Searching films with (110) faces for a target electron affinity

Which of 9 films with (110) faces has an electron affinity of 3.27 eV, within 0.09 eV? We calculate the electron affinity candidate by candidate with PBE in GPAW 26.7.0. For each candidate, the band gap is known from earlier calculations. The table lists these values.

| candidate | crystal structure | film | band gap (eV) |
|---|---|---|---|
| AlAs(110) | zinc blende | 12.2 Å | 1.03 |
| GeSiC2(110) | I-42d | 6.4 Å, H-capped | 2.57 |
| YScInN3(110) | – | 10 Å, Y at the surface | 0.74 |
| MgSe(110) | rock salt | 7.8 Å | 1.32 |
| SnPbO2(110) | Imma | 5.9 Å | 1.17 |
| Zn2CdO3(110) | – | 10 Å, Cd at the surface | 0.36 |
| Na2S(110) | antifluorite | 11.6 Å | 2.15 |
| CdSe(110) | zinc blende | 13.1 Å | 1.12 |
| Ga5Sb2As3(110) | – | 10 Å, Sb at the surface | 0.40 |

Among films with (110) faces, a larger band gap has mostly gone together with a smaller electron affinity in earlier results, and the search makes use of this.

The search opens with AlAs(110). Its electron affinity is 4.29 eV. Since the result is too high, we go to a larger band gap: Na2S(110), at 2.15 eV, gives 2.37 eV. The result lies below the target. We move to a smaller band gap and choose MgSe(110) (1.32 eV), which yields 3.82 eV. After three runs, we stop the search. Judging from the results and the rule that guides the search, the wanted crystal has a band gap between 1.32 eV and 2.15 eV. No remaining candidate has a band gap in this interval. Of the computed crystals, MgSe(110) comes closest, with 3.82 eV.